The question is which biaxial strain in the (001) plane brings the mean nearest-neighbour distance of HfNb2Pb3O9 (Cmmm) to 2.181 Å, within 0.001 Å. Calculations with r2SCAN in VASP answer it. Runs are possible only at -1, -0.5, 0, +0.5 and +1 %.

Run one is at +0.5 %. It gives 2.199 Å.

The value so far is too high. It is known that stretching a crystal usually moves its atoms apart. This points to 0 %. The run there gave 2.194 Å.

A straight line through the last two runs reaches the target near -1.30 %. The nearest available setting is -1 %. It gives 2.181 Å.

This is close enough to 2.181 Å. The search is complete.